Among 11 crystals that contain sulfur, which one reaches a band gap of 0.992 eV, within 0.040 eV? Candidates are calculated one by one with HSE06@PBE in GPAW. For the structures themselves, a prior relaxation with r2SCAN+D3(BJ) was used.

Each candidate's mean atomic mass is already available and listed here.

```
candidate          mean atomic mass (u)
In4Se3S (Pm)                       91.0
In8Se5S3 (P3m1)                    88.1
Hf3SeS5 (R3)                       86.1
W2Se3S (P2_1/m)                   106.1
Sb4Te4SeS (Cm)                    110.8
WMoSe2S2 (Cm)                      83.6
Sn2SeS3 (Pm)                       68.8
PtSn3Se2S6 (Cm)                    75.1
Sb4Se3S3 (Pmc2_1)                  82.0
W4TeSe4S3 (P3m1)                  106.3
GaInS2 (P-3m1)                     62.2
```

Among crystals that contain sulfur, a higher mean atomic mass mostly goes with a smaller band gap, at least in earlier results. That is a useful guide here.

1. First up is W2Se3S, which gives 1.371 eV.
2. That is too high, so a crystal with a higher mean atomic mass comes next: Sb4Te4SeS, whose mean atomic mass is 110.8 u. It gives 0.692 eV.
3. The last two results, joined by a straight line, reach the target at a mean atomic mass of about 108.7 u. So next is W4TeSe4S3, with 106.3 u, giving 0.974 eV.

With that, the search is over, since this crystal meets the target within tolerance.